Selection from crystals of space group I4/m by volume per atom

Using PBEsol in the unnamed code, we calculate the volume per atom of 10 crystals of space group I4/m in sequence until one reaches 18.58 Å³ within 0.30 Å³. Known values of mean atomic mass for the candidates are as follows.

```
candidate,mean atomic mass (u)
ZrO2,41
Sr2CaMoO6,41
Nb5Se4,87
Ta5Sb4,155
HfO2,70
TiO2,27
Ni4Mo,66
Sr2MnTeO6,45
Sr2TiSnO6,44
Sr5TeSe4,88
```

For crystals of space group I4/m, a larger volume per atom has mostly been found together with a higher mean atomic mass, and the selection relies on this. Starting with ZrO2, we obtain a volume per atom of 14.19 Å³. Too low: the next candidate needs a higher mean atomic mass. HfO2, at 70 u, yields 14.03 Å³. The result for HfO2 moved away from the target, against the rule of thumb, so mean atomic mass does not account for everything. To raise the result, the search moves to a higher mean atomic mass with Sr5TeSe4 (88 u), which gives 31.01 Å³. Since the value lies above the target, we choose Nb5Se4, a crystal with a lower mean atomic mass (87 u). It returns 18.38 Å³. This crystal meets the target of 18.58 Å³ within the tolerance, so the search stops here.